# On the biaxial strain in the (001) plane required for a chosen density in AlB2PN2 (I-4m2)

This search looks for the biaxial strain in the (001) plane at which the density of AlB2PN2 (I-4m2) equals 3.08 g/cm³, with a tolerance of 0.01 g/cm³. The calculations are done with PET-MAD-S 1.6 in UPET 0.3.1. Results can be obtained at -2.4, -1.2, 0, +1.2 and +2.4 %, but not at intermediate settings.

At +1.2 %, the starting point, the result is 3.12 g/cm³. It is established that stretching a crystal usually lowers its density. With the value so far too high, the search continues at +2.4 %. The result is 3.07 g/cm³. The search ends here, after two runs. The result is within the tolerance. For exactly 3.08 g/cm³, interpolation between the runs suggests a setting of about +2.16 %.